We determine the strain along [110] under uniaxial stress at which the volume per atom of K2TaSbO6 (P4/mmm) reaches 12.61 Å³ within 0.01 Å³, using r2SCAN calculations in VASP 6.6.1. Calculations are available only at the following settings: 0, +1, +2 and +3 %.

The search starts at +1 %, giving 12.67 Å³. The result so far is too high. Given that stretching a crystal usually gives it more volume, 0 % is chosen next and yields 12.60 Å³. The target of 12.61 Å³ is thus reached within tolerance after two runs. Interpolating between the calculated points, 12.61 Å³ is reached at about +0.14 %.